Here we search for the pressure that brings the density of MgTe (P4_2/mnm) to 3.73 g/cm³, to within 0.01 g/cm³. Each trial is a calculation with PET-MAD-S 1.6 in UPET. Only 0, 0.5, 1 and 1.5 GPa are available as settings for the runs, and any answer must be chosen from among them.

The first run is made at 0.5 GPa and gives a value of 3.63 g/cm³. With a value that is too low, we can use what physics tells us to pick the next setting. In this case pressure raises the density, which points toward 1 GPa, and that setting gives 3.68 g/cm³. A straight line through the last two runs reaches the target at about 1.50 GPa. The nearest setting available is 1.5 GPa, and it gives 3.73 g/cm³. The result lies within the tolerance, which means the search is finished. Reaching 3.73 g/cm³ took three runs.

The following table sums up each run discussed so far, starting with the earliest.

| pressure (GPa) | density (g/cm³) |
|---|---|
| 0.5 | 3.63 |
| 1 | 3.68 |
| 1.5 | 3.73 |